**A worked search: shear modulus across crystals that contain titanium**

In this example we search 11 crystals that contain titanium for one with a shear modulus of 16.1 GPa, within 4.0 GPa. Each candidate's shear modulus is calculated in turn with PET-OMat-S in UPET.

Earlier calculations give the formation energy for every candidate, as shown here.

| candidate | structure | formation energy (eV/atom) |
|---|---|---|
| Hf3Ti2WN6 | Pm | -1.493 |
| Ti4NbCrN6 | P-3m1 | -1.417 |
| TiNb2N3 | P4/mmm | -1.186 |
| TiVSi3Ge | C222 | -0.438 |
| TiNi2RuSi8 | P2/m | -0.277 |
| HfTiSi3Ge | C2 | -0.452 |
| HfTiB2 | Pmn2_1 | -0.757 |
| Ti3Co2Pt2Si | Pm | -0.616 |
| ZrTiSiGe | Pm | -0.751 |
| TiNbAl3RhRu4 | Amm2 | -0.686 |
| MgTiHg6 | P-6m2 | 0.035 |

For crystals that contain titanium, earlier results suggest that the shear modulus is mostly lower where the formation energy is higher. This is our guide in choosing the next candidate. We begin with TiNbAl3RhRu4, which gives a shear modulus of 101.3 GPa. We are above the target, so we go to MgTiHg6, whose formation energy is higher at 0.035 eV/atom. This gives 13.6 GPa. This is close enough, so this crystal is our answer after two runs.